Calculations with PBE+D3(BJ) in VASP are used to find, among 11 point defects in crystals that contain sulfur, a crystal with a change in volume per atom of −1.4 %, within 0.1 %. The candidates are treated one at a time. Earlier calculations provide the distance to the site's neighbours for every candidate. These values are collected below.

| candidate | crystal structure | defect | mean distance to neighbours (Å) |
|---|---|---|---|
| TaWS4 | P-6m2 | 6.25% Cl | 2.5382 |
| Hf2NbTe4S2 | P3m1 | Se-doped, cell of 36 atoms | 2.6475 |
| Al2SeS | P-6m2 | Fe-doped, cell of 32 atoms | 2.3166 |
| Ga4Te2SeS | P3m1 | P-doped, cell of 32 atoms | 2.3917 |
| PtSnSe2S2 | P3m1 | As-doped, cell of 36 atoms | 2.4629 |
| ZrHfTeS3 | P3m1 | 16.7% As | 2.7456 |
| Mo2Se3S | P3m1 | 25% In, −0.75% biaxial strain in the (0001) plane | 2.7703 |
| W4Se7S | P3m1 | Bi-doped, cell of 36 atoms | 2.8940 |
| Pt4Te3Se3S2 | P3m1 | Sb-doped, cell of 36 atoms | 2.6187 |
| MoS2 | P6_3/mmc | As-doped, +1.5% biaxial strain in the (0001) plane, cell of 24 atoms | 2.5298 |
| VMoSe2S2 | P3m1 | Br-doped, cell of 24 atoms | 2.5776 |

The choice of candidates draws on earlier results for point defects in crystals that contain sulfur, which indicate that a larger distance to the site's neighbours mostly goes together with a larger change in volume per atom.

1. The search begins with Sb-doped Pt4Te3Se3S2, for which the calculation gives −0.2 %.
2. This value is too high, so a crystal with a smaller distance to the site's neighbours is considered next: As-doped PtSnSe2S2, whose distance to the site's neighbours is 2.4629 Å. It gives −1.3 %.

As-doped PtSnSe2S2 meets the target with −1.3 %, after two runs.